Among 14 films that contain aluminium, which one reaches an electron affinity of 4.638 eV, within 0.090 eV? Candidates are calculated one by one with PBEsol in VASP. From earlier calculations, the mean nearest-neighbour distance of each candidate is already known:

```
candidate             crystal structure                     film  mean nearest-neighbour distance (Å)
Y2ScAlO6(11-20)                   P-6m2                    3.5 Å                               1.9459
Al2GaP3(100)                       Imm2                    5.8 Å                               2.3392
Al3InO6(100)                          –  12 Å, In at the surface                               1.8040
Al3Ga2As2P3(010)                     Cm                    3.9 Å                               2.3187
Al2O3(0001)                        R-3c                   10.9 Å                               1.8083
GaAlSb2(100)                      P-4m2                   15.2 Å                               2.6482
AlIn4AsP4(11-20)                    R3m                    8.3 Å                               2.4812
LiAlO2(001)                    P4_12_12                   11.0 Å                               1.7716
InAlSb2(110)                      I-42d                    6.7 Å                               2.7007
GaAlN2(11-20)                       R3m                    4.7 Å                               1.8357
AlIn2Cu3O6(100)                    C2/m                   10.1 Å                               1.8825
Al2Ga2In2Sb3As3(100)                  –   8 Å, Sb at the surface                               2.5180
Al4InP5(11-20)                      R3m                    3.9 Å                               2.3170
Al2InAs3(100)                     I-4m2                    8.2 Å                               2.4765
```

The choice is guided by a trend seen in earlier results for films that contain aluminium: a larger mean nearest-neighbour distance mostly goes with a larger electron affinity. I began with Y2ScAlO6(11-20) and got an electron affinity of 2.317 eV. With the last result too low, InAlSb2(110) follows (mean nearest-neighbour distance 2.7007 Å, which is larger), and it gives 4.679 eV. Done: InAlSb2(110) gives 4.679 eV, close enough to 4.638 eV, after two runs.